We look for the pressure at which the effective hole mass of SiGePb2C4 (P3m1) reaches 0.294 mₑ, within 0.008 mₑ, and answer this with PBE calculations in VASP. At present the workflow accepts just the settings 0, 5, 10 and 15 GPa.

We begin with a run at 0 GPa, which gives 0.142 mₑ. Because the first run starts at the end of the available range and falls short of the target, the search continues only on the remaining side. Setting 10 GPa follows and yields 0.256 mₑ.

The last two runs define a straight line that meets the target at roughly 13.3 GPa. We take 15 GPa, the nearest available setting, and obtain 0.296 mₑ. The result matches 0.294 mₑ within the tolerance, and the search stops after three runs.